Selecting a crystal from crystals of space group P-4m2 by its maximum zone-centre phonon frequency without LO shift

I search 10 crystals of space group P-4m2 for a maximum zone-centre phonon frequency without LO shift of 343 cm⁻¹, within 10 cm⁻¹, calculating each candidate in turn with WC in SIESTA 5.4.2. The table gives the mean nearest-neighbour distance of each candidate, taken from earlier calculations.

```
candidate,mean nearest-neighbour distance (Å)
LiAgSnSb2,2.81
AlInSbP,2.55
LiHgSnSb2,2.90
ZnCdO2,2.04
LiInSnSb2,2.98
Ga3CuP2Se2,2.38
In2AsP,2.59
In2PN,2.31
Li2NbSe2,2.57
Li2TaSe2,2.58
```

For crystals of space group P-4m2, earlier results link a larger mean nearest-neighbour distance to a lower value of maximum zone-centre phonon frequency without LO shift in most cases. I pick candidates with this in mind. The first candidate is Li2TaSe2, with a maximum zone-centre phonon frequency without LO shift of 520 cm⁻¹. The result is above the target. Next is LiInSnSb2, with a larger mean nearest-neighbour distance of 2.98 Å, which gives 254 cm⁻¹. A linear estimate from the last two results gives a mean nearest-neighbour distance of roughly 2.85 Å. The closest remaining candidate is LiAgSnSb2 (2.81 Å), which yields 276 cm⁻¹. Since this falls short, the next candidate should have a smaller mean nearest-neighbour distance. I choose In2AsP, at 2.59 Å, and get 299 cm⁻¹. I did not find a suitable crystal. Based on the results and the guiding rule, the target of 343 cm⁻¹ calls for a mean nearest-neighbour distance between 2.58 Å and 2.59 Å, and the candidates not yet computed all lie outside that range. Over four runs, the closest result was for In2AsP, with 299 cm⁻¹.